Finding the pressure at which Zr3VO8 (Pm-3m) reaches a target lattice parameter a

The aim is to find the pressure at which the lattice parameter a of Zr3VO8 (Pm-3m) equals 4.9722 Å to within 0.0020 Å. I use PBEsol calculations carried out with the unnamed code. Calculations were feasible at 0, 2, 4 and 8 GPa and at no other setting.

My first run, at 0 GPa, gives 4.9855 Å. At this point my result was too high. It is known that pressure usually shortens the lattice parameters, so the next setting I chose was 4 GPa, and it yielded 4.9603 Å.

The last two runs, joined by a straight line, put the target at roughly 2.1 GPa. At 2 GPa, the nearest available setting, I find 4.9727 Å. This matches the target of 4.9722 Å within the tolerance, so I stopped the search after three runs.